Among 10 crystals that contain gallium, we want one whose formation energy is -0.45 eV/atom, within 0.02 eV/atom. The formation energy is calculated for each candidate in turn, with PET-MAD-S 1.6+D3(BJ) in UPET 0.3.1. Here is the known mean atomic mass for every candidate.

| candidate | structure | mean atomic mass (u) |
|---|---|---|
| AlGa3In2As5P | P1 | 72.61 |
| GaCuSe2 | I-42d | 72.80 |
| GaInSbP | Pmc2_1 | 84.32 |
| Ga3Sb2As | Imm2 | 87.94 |
| GaIn5As6 | P-4m2 | 91.11 |
| GaInSeS | P3m1 | 73.89 |
| Ga8P5N3 | I-4m2 | 47.17 |
| Al4GaAs5 | Cm | 55.23 |
| YGa2N3 | P3m1 | 45.06 |
| Ga2In2SbAs2P | C2 | 83.96 |

Among crystals that contain gallium, those with a higher mean atomic mass mostly have a higher formation energy as well, judging by earlier results. That shapes which candidate we try. Starting with GaInSbP, we get a formation energy of -0.28 eV/atom. That is too high, so we move to a crystal with a lower mean atomic mass: AlGa3In2As5P, at 72.61 u. It gives -0.44 eV/atom. That matches the target of -0.45 eV/atom, and the search ends with this crystal.